## Screening crystals of space group P3m1 by Debye temperature

To find a crystal with a Debye temperature of 176.1 K (within 20.0 K) among 13 crystals of space group P3m1, I ran PET-OMAD-S calculations in UPET 0.3.1, one candidate after another. Here are the mean nearest-neighbour distances of the candidates, as known from previous calculations:

```
candidate	mean nearest-neighbour distance (Å)
TaNb2MoC2	2.1536
Mg2Cd4Te3Se3	2.6726
Be5CdTe3S3	2.2454
In6Sb2AsP3	2.6075
CaMgTe2	2.8467
HgCdTe2	2.8158
ZrTi2W3N6	2.1574
Al3Cu3Ir2	2.4692
TaNb5CN5	2.1650
Zn2BeS3	2.2034
ZnCd2S3	2.4197
HfWC	2.1744
MgCd2Se3	2.6029
```

Within crystals of space group P3m1, earlier results point to a lower Debye temperature for those with a larger mean nearest-neighbour distance in most cases, so I used that as a guide. The search began with CaMgTe2, giving 117.9 K. That is too low, so the next candidate had a smaller mean nearest-neighbour distance: HgCdTe2, at 2.8158 Å. It gave 134.7 K. The value falls short, which calls for a smaller mean nearest-neighbour distance. Mg2Cd4Te3Se3, with 2.6726 Å, gave 171.6 K. This crystal fits the target, so no further candidates needed checking.